## Which of the crystals of four elements comes closest to the wanted elastic constant C33

We want to find, among 10 crystals of four elements, one whose elastic constant C33 is 331.30 GPa to within 9.00 GPa. Each candidate is calculated in turn with SevenNet-l3i5 in SevenNet.

We start from the mean nearest-neighbour distance of each candidate, which earlier calculations provide, as shown in the following table.

```
candidate,structure,mean nearest-neighbour distance (Å)
Cs4NbAlBr12,R-3m,2.802
LiZrSiAs,P4/nmm,2.639
Ti2RuBiO6,R3,2.029
Ba2SrZr3O9,P4/mmm,2.285
HfTiVN3,P3m1,2.133
BaCaSn2O6,P4/mmm,2.220
Zn2SiGeP4,I-4,2.303
MgHg2SeS2,P3m1,2.576
BaHf2SnO6,P4/mmm,2.253
InAg2AuPd,R3m,2.844
```

For crystals of four elements, earlier results suggest that the mean nearest-neighbour distance and the elastic constant C33 mostly move in opposite directions, so those with a larger mean nearest-neighbour distance tend to have a lower elastic constant C33. This guides the choice.

1. The first candidate is LiZrSiAs, and its elastic constant C33 comes out as 125.15 GPa.
2. Below target. The next choice is HfTiVN3, with a smaller mean nearest-neighbour distance of 2.133 Å. Its result is 335.37 GPa.

With this result the search is complete, as this crystal is the one we set out to find.